We seek the biaxial strain in its plane at which the mean nearest-neighbour distance of PbBr2 (single layer) reaches 3.041 Å within 0.002 Å, using calculations with PBEsol in VASP 6.6.1. The accessible settings are limited to 0, +1.2, +2.4 and +4.8 %.

We start at 0 %, which gives 3.026 Å. Because stretching a crystal usually moves its atoms apart, a value that is too low calls for +1.2 %. This gives 3.034 Å. A straight line through the last two runs reaches the target at about +2.3 %. The nearest available setting, +2.4 %, gives 3.041 Å. The target of 3.041 Å is thus met within tolerance, after three runs.